The target is an effective electron mass of 0.32 mₑ, with a tolerance of 0.02 mₑ. There are 9 crystals that contain phosphorus to choose from. Each effective electron mass comes from an r2SCAN+D3(BJ)-ATM calculation in the unnamed code. For reference, the table gives the band gap of all candidates. The numbers are from earlier calculations.

| candidate | structure | band gap (eV) |
|---|---|---|
| Ga4Cu2P2SeS3 | C2 | 0.77 |
| BaSnP2O8 | C2/m | 4.86 |
| Zn2SiGeP4 | I-4 | 1.38 |
| Ga2CuPSeS | C222_1 | 0.76 |
| Al6As5P | P31m | 2.14 |
| MgCdSi2P4 | I-4 | 1.70 |
| In4As3P | Cmm2 | 0.37 |
| AsPO4 | Cmcm | 1.63 |
| Ag2AsPN4 | I-4 | 1.70 |

Earlier results for crystals that contain phosphorus show a trend. Those with a larger band gap mostly have a larger effective electron mass. This trend guides the choice of candidates.

The first crystal tried is BaSnP2O8, with an effective electron mass of 0.63 mₑ.

This is too high. So a crystal with a smaller band gap is next: Al6As5P, with 2.14 eV. It gives 0.31 mₑ.

Al6As5P gives 0.31 mₑ, which meets the target.